I tried to determine the biaxial strain in the (001) plane at which LiHO (P4/nmm) reaches a band gap of 6.085 eV, allowing a deviation of 0.008 eV. All runs were done with HSE06@PBE in GPAW 26.7.0. Before these calculations, I had relaxed the crystal structures with PBE+D3(BJ). Only -1, 0, +1 and +2 % could be used as settings in my runs.

I began with a run at 0 %, which gave 6.149 eV.

The first result was too high. To see which direction would bring it down, I also calculated at +2 % and got 6.062 eV.

Since the results at 0 % and +2 % were on either side of the target, my next run was at +1 %, in between. The result was 6.104 eV.

Neither +1 % nor +2 % gives a result within the tolerance of the target, although the target of 6.085 eV lies between their results and the two settings are neighbours. The best I could get was 6.104 eV with +1 %. A straight line between the two results reaches the target at roughly +1.5 %.

The table below lists all of my runs in the order I made them.

| strain (%) | band gap (eV) |
|---|---|
| 0 | 6.149 |
| 2 | 6.062 |
| 1 | 6.104 |